## The density of crystals that contain mercury and the closest match to a target

Of 12 crystals that contain mercury, one is sought whose density comes to 6.984 g/cm³, within 0.080 g/cm³. Each candidate is calculated in turn with SevenNet-l3i5+D3(BJ) in SevenNet 0.13.0. Known values of the mean atomic mass for all candidates:

```
candidate           mean atomic mass (u)
CdHg3Te4 (P-43m)                  153.07
Mg4HgO5 (Immm)                     37.78
HgSe (zinc blende)                139.78
ZnHgSe2 (P6_3mc)                  105.98
MgZn3HgS5 (R3m)                    58.13
HgSb2O6 (P-31m)                    60.01
HgCdSe2 (P3m1)                    117.74
ZnHgSe2 (R3m)                     105.98
Zn3CdHg2S6 (Cm)                    75.17
CdHgS2 (P3m1)                      94.28
HgBr (I4/mmm)                     140.25
Cd3Hg3Se5S (P3m1)                 113.83
```

The search is guided by a trend seen in earlier results for crystals that contain mercury: where the mean atomic mass is higher, the density is mostly higher as well. Starting with Cd3Hg3Se5S, the result is 6.607 g/cm³. Since the value lies below the target, HgSe is chosen next for its higher mean atomic mass of 139.78 u. It yields 7.826 g/cm³. The last two results, joined by a straight line, call for a mean atomic mass near 121.86 u. Among those left, HgCdSe2 (117.74 u) is closest. It gives 6.693 g/cm³. No untried candidate has a mean atomic mass between 117.74 u and 139.78 u, the range in which the results and the search rule place the wanted crystal. The search therefore stops without a find. Of the crystals computed, HgCdSe2 came closest, at 6.693 g/cm³.